The question addressed was at which biaxial strain in the (001) plane the band gap of MgAlInO4 (Imma) attains 2.805 eV, within 0.010 eV. It was answered by PBE+D3(BJ) calculations performed with CP2K. Prior to these calculations, the structures were relaxed with r2SCAN. Only the settings -2.25, -1.5, -0.75 and 0 % can be used for the runs.

At 0 %, a value of 2.668 eV was obtained in the first run. A value below the target was obtained in the first run, which used a setting at one end of the range. The search is therefore continued on the one remaining side, with -0.75 %. The result is 2.734 eV. A straight line through the last two runs reaches the target at about -1.56 %. The nearest available setting, -1.5 %, was used next and gave 2.805 eV. The tolerance is met, and the search is concluded with three runs in total.